We seek the biaxial strain in the (0001) plane at which W4Se5S3 (P3m1) has a minimum direct gap of 0.9 eV (tolerance 0.1 eV). The minimum direct gap is calculated with optB88-vdW, using SIESTA 5.4.2. The geometries used here come from relaxations with PBE+D3(BJ). Restrict the search to -2, -1, 0, +1 and +2 %, since these are the only settings at which runs can be carried out.

A first calculation at 0 % yields 1.2 eV.
This is too high, and one run does not show which way to go, so a second run is made at -2 %. It gives 1.5 eV.
A linear estimate from the last two runs puts the target near +2.0 %. We take the closest setting, +2 %, and obtain 0.9 eV.
The result agrees with the target of 0.9 eV within the tolerance, so no further runs are needed.